### Finding the strain along [100] under uniaxial stress that gives Al8SiCS2N4 (Amm2) a chosen volume per atom

Our task is to find the strain along [100] under uniaxial stress for which the volume per atom of Al8SiCS2N4 (Amm2) comes to 13.681 Å³, allowing a deviation of 0.009 Å³. The calculations are done with PBEsol in VASP. Keep in mind that the search is limited to the settings -4.5, -3, -1.5 and 0 %, because runs can only be carried out at these.

A first run at 0 % returns 13.758 Å³. The result so far is too high. Since stretching a crystal usually gives it more volume, the next setting should lie on the side that corrects this, so we ran -1.5 %, which gave 13.686 Å³. The value is within the tolerance, which completes the search after two runs.